This search concerned the pressure needed for AlCu (CsCl type) to reach a volume per atom of 13.168 Å³, within 0.040 Å³. The volume per atom was calculated with PBE, using GPAW 26.7.0. Runs were possible at 0, 2, 4, 6 and 8 GPa and at no intermediate or further settings.

The first value obtained, at 0 GPa, was 13.469 Å³. Because pressure lowers the volume per atom, and the value obtained so far was too high, the appropriate next setting was 4 GPa. It gave 13.042 Å³. Drawing a straight line through the last two results placed the target near 2.8 GPa. The closest setting available was 2 GPa, and it gave 13.245 Å³. The target of 13.168 Å³ lay between the results for 2 GPa and 4 GPa, which were neighbouring settings, but neither result was within the tolerance. The closer of the two was 2 GPa, with 13.245 Å³. A straight line between the two results reached the target at about 2.8 GPa.

The table below collects every run from this section, in the order in which they were performed.

| pressure (GPa) | volume per atom (Å³) |
|---|---|
| 0 | 13.469 |
| 4 | 13.042 |
| 2 | 13.245 |